**Screening of crystals that contain aluminium for a chosen effective hole mass**

Among 12 crystals that contain aluminium, we search for one with an effective hole mass of 0.530 mₑ within 0.060 mₑ. Candidates are computed one by one using r2SCAN+D4 in VASP. The structures used here come from relaxations with PBEsol.

For each candidate, the band gap from earlier calculations is shown below.

```
candidate          band gap (eV)
Al4AsP3 (R3m)              1.596
AlGaIn2O6 (R3)             2.881
GaAlN2 (R3m)               3.186
Al2In3P5 (I-4m2)           1.673
Al2GaInSb4 (Pmm2)          0.786
AlB2N3 (Imm2)              3.583
AlGa2BN4 (P-42m)           3.372
Al2Ga2AsP3 (Pm)            1.528
AlGa2N3 (Imm2)             2.955
AlInO3 (R-3c)              2.776
AlGaIn2S6 (R3)             1.565
Al5GaN6 (P3m1)             4.021
```

Among crystals that contain aluminium, a larger band gap has mostly gone with a larger effective hole mass in earlier results. The choice of candidates follows this trend. The first candidate, AlGa2BN4, gives an effective hole mass of 0.612 mₑ. Since the value is too high, GaAlN2 is tried next, having a smaller band gap of 3.186 eV. It yields 0.526 mₑ. This crystal is the one sought, and the search ends after two runs.